At what biaxial strain in the (001) plane does the in-plane stress of LiFePO4 (Pnma) come to -0.9 GPa, within 0.2 GPa? This is settled by calculations with VASP 6.6.1 using PBEsol. Only the settings -1, -0.5, +0.5 and +1 % are accessible to the calculations, which restricts the comparison to these points.

A calculation at +1 % provides the starting value of 2.0 GPa.

The result so far was too high, and since more stretching needs more tensile stress, the next run used -0.5 %, which gave -1.0 GPa.

As this result falls within the tolerance around the target of -0.9 GPa, the search stopped at this point.

Exactly -0.9 GPa would, by interpolation between the runs, be attained near -0.450 %.